Aim: the strain along [010] under uniaxial stress that brings the bulk modulus of SiC (Imm2) to 198 GPa, within 1 GPa. Method: PBEsol in Quantum ESPRESSO 7.5. My calculations are restricted to the settings -1.5, -0.75, 0, +0.75 and +1.5 %, so I cannot evaluate any value in between.

My first calculation is at 0 %, with a result of 191 GPa.
The value is too low, but I do not yet know the direction. At −1.5 %, I obtain 198 GPa.
With 198 GPa at −1.5 %, the target of 198 GPa is met. I needed two runs.